The question to be answered is at which pressure the lattice parameter a of RuAs2 (Pnnm) reaches 5.402 Å, within 0.006 Å. It is answered by calculations with r2SCAN in VASP 6.6.1. The settings at which a calculation may be performed are restricted to 0, 4, 8 and 16 GPa.

A starting value of 5.435 Å is obtained at 0 GPa. The next setting is fixed by the observation that pressure usually shortens the lattice parameters. As the present value is too high, the run is made at 8 GPa. It gives 5.375 Å. A straight-line estimate from the last two runs gives approximately 4.4 GPa. The nearest possible setting, 4 GPa, is taken, and a value of 5.403 Å results. This value is accepted, as it lies within the tolerance of the target.